At what share of Ga replaced by Al does the lattice parameter a of GaN (zinc blende) reach 4.4038 Å, to within 0.0060 Å? We answer this with calculations using PBEsol in Quantum ESPRESSO. Only the settings 0, 37.5, 50, 75 and 100 % are open to calculation, and no values in between can be tried.

Starting at 0 %, we find 4.4990 Å. An extreme setting was used first, and it produced a value above what we want. The search can only go one way from there. The next run, with 37.5 %, gives 4.4529 Å.

The last two points, joined by a straight line, reach the target at about 77 %. At 75 %, the nearest setting, the result is 4.4066 Å. That is close enough to the target of 4.4038 Å, so we stop.

All of these runs are gathered in the table that follows, listed in the order in which they were done.

<table>
<tr><th>share replaced (%)</th><th>a (Å)</th></tr>
<tr><td>0</td><td>4.4990</td></tr>
<tr><td>37.5</td><td>4.4529</td></tr>
<tr><td>75</td><td>4.4066</td></tr>
</table>